Which of 14 crystals that contain vanadium reaches a formation energy of −2.4066 eV/atom, within 0.0800 eV/atom? We answer this with r2SCAN in VASP 6.6.1, calculating one candidate at a time. The following table lists the mean nearest-neighbour distance for each candidate, taken from earlier calculations.

| candidate | mean nearest-neighbour distance (Å) |
|---|---|
| ZrV2Si6 (C222) | 2.51 |
| Nb2V2N5 (Cm) | 2.01 |
| Zr3V2N5 (Immm) | 2.21 |
| V2AlBiO8 (P-1) | 1.80 |
| V3MoSe8 (C2/m) | 2.51 |
| V2Sn (I4/mmm) | 2.64 |
| HfV3C4 (C2/m) | 2.07 |
| V2SiC (R-3m) | 2.17 |
| TiVSi2Ge2 (F222) | 2.54 |
| Hf2VC3 (P2_1/m) | 2.19 |
| V4P2O (P-6m2) | 2.10 |
| VSnS4 (Cmmm) | 2.41 |
| SrVInO4 (I4mm) | 2.09 |
| Ta2VMoC4 (C2/m) | 2.16 |

Earlier results for crystals that contain vanadium show that those with a larger mean nearest-neighbour distance mostly have a higher formation energy. This guides the choice among the candidates.

The search begins with V2Sn, which gives −0.0879 eV/atom.

Too high, so we choose V2AlBiO8, whose mean nearest-neighbour distance is smaller at 1.80 Å. Its result is −2.4364 eV/atom.

This is the crystal the search looks for, so the search stops.